From 13 crystals that contain molybdenum, find one with a maximum zone-centre phonon frequency without LO shift of 905.8 cm⁻¹, to within 30.0 cm⁻¹. Candidates are calculated singly with PBEsol in VASP. From earlier calculations, the candidates have the mean nearest-neighbour distances shown in the table.

```json
[
  {"candidate": "TaMo3", "structure": "Cu3Au type", "mean nearest-neighbour distance (Å)": 2.84},
  {"candidate": "WMo3Si8", "structure": "Immm", "mean nearest-neighbour distance (Å)": 2.59},
  {"candidate": "NaLiZrMoO6", "structure": "R3", "mean nearest-neighbour distance (Å)": 1.97},
  {"candidate": "CrMoC2", "structure": "P-3m1", "mean nearest-neighbour distance (Å)": 2.08},
  {"candidate": "Al2MoO6", "structure": "P-31m", "mean nearest-neighbour distance (Å)": 1.90},
  {"candidate": "AlOs2Mo", "structure": "Heusler", "mean nearest-neighbour distance (Å)": 2.64},
  {"candidate": "TaMo2SbN2", "structure": "P4mm", "mean nearest-neighbour distance (Å)": 2.25},
  {"candidate": "Ta2CdMo", "structure": "Heusler", "mean nearest-neighbour distance (Å)": 2.83},
  {"candidate": "Li2MoO4", "structure": "spinel", "mean nearest-neighbour distance (Å)": 1.88},
  {"candidate": "CsLiMoO4", "structure": "F-43m", "mean nearest-neighbour distance (Å)": 2.03},
  {"candidate": "ZnMoO3", "structure": "R-3", "mean nearest-neighbour distance (Å)": 1.98},
  {"candidate": "MoSi2", "structure": "P6_222", "mean nearest-neighbour distance (Å)": 2.55},
  {"candidate": "CaMoSe4", "structure": "I4_1/a", "mean nearest-neighbour distance (Å)": 2.44}
]
```

To choose the next candidate, use the trend seen earlier for crystals that contain molybdenum: those with a larger mean nearest-neighbour distance mostly have a lower maximum zone-centre phonon frequency without LO shift. The first candidate is MoSi2, with a maximum zone-centre phonon frequency without LO shift of 415.7 cm⁻¹. The result lies below the target, so Al2MoO6, whose mean nearest-neighbour distance is smaller at 1.90 Å, is tried. It gives 830.5 cm⁻¹. Below the target: a smaller mean nearest-neighbour distance is needed, and Li2MoO4, at 1.88 Å, gives 891.2 cm⁻¹. Here the crystal meets the target of 905.8 cm⁻¹, and no further candidates need checking.